**Screening crystals that contain boron for a target formation energy**

We searched among 10 crystals that contain boron for one with a formation energy of -0.916 eV/atom, within 0.050 eV/atom, calculating the formation energy with PET-OMat-S in UPET for one candidate at a time.

As a guide to the search, the table below lists the mean atomic mass of each candidate, which is already known.

| candidate | structure | mean atomic mass (u) |
|---|---|---|
| NbBC2 | P3m1 | 31.9 |
| FeCoB2 | P2_1/m | 34.1 |
| AlIn4BN6 | P3m1 | 48.4 |
| AlB2Sb2P | I-4m2 | 53.8 |
| ScGa2InB4N8 | C2 | 28.4 |
| MnCrFe8Si2B4 | I4/m | 40.8 |
| ScB2N3 | C2/m | 18.1 |
| Fe2CoPtB2 | Pma2 | 64.6 |
| YScB2N4 | P2/m | 26.4 |
| Al2GaBN4 | Cm | 23.8 |

Since earlier results for crystals that contain boron show that a higher formation energy is mostly found where the mean atomic mass is higher, the search was directed accordingly.

The initial calculation, for AlIn4BN6, gives -0.082 eV/atom. The value exceeds the target, and we therefore selected Al2GaBN4, whose mean atomic mass of 23.8 u is lower. Its calculation gives -0.945 eV/atom. This crystal is therefore the one sought, and the search ended after two runs.